Search among crystals of three elements for a target maximum zone-centre phonon frequency without LO shift

The aim was to find, among 10 crystals of three elements, one whose maximum zone-centre phonon frequency without LO shift is 769.1 cm⁻¹ to within 20.0 cm⁻¹. I used PBEsol in the unnamed code and calculated one candidate at a time.

The table below lists the volume per atom of each candidate, taken from earlier calculations.

```
candidate,structure,volume per atom (Å³)
Mg4As2Se,P-6m2,27.07
ScZnAu,Cmcm,17.56
AlIn4N5,R3m,14.46
LiNbO3,C2/m,11.97
Ti8Si5Ge3,P2/m,14.72
Al12CuRu,Amm2,15.62
In2Cu3Ag,P3m1,16.16
CuAgBr2,R-3m,20.43
HfGeO4,I4_1/a,10.29
Ta4SiC3,P6_3/mmc,12.22
```

I relied on a trend seen in earlier results for crystals of three elements: where the volume per atom is larger, the maximum zone-centre phonon frequency without LO shift mostly falls.

A first run for Ta4SiC3 gives 674.5 cm⁻¹.

Since the result is too low, the next candidate has a smaller volume per atom. I chose HfGeO4 (10.29 Å³), which gives 770.5 cm⁻¹.

This crystal meets the target of 769.1 cm⁻¹, and I ended the search here.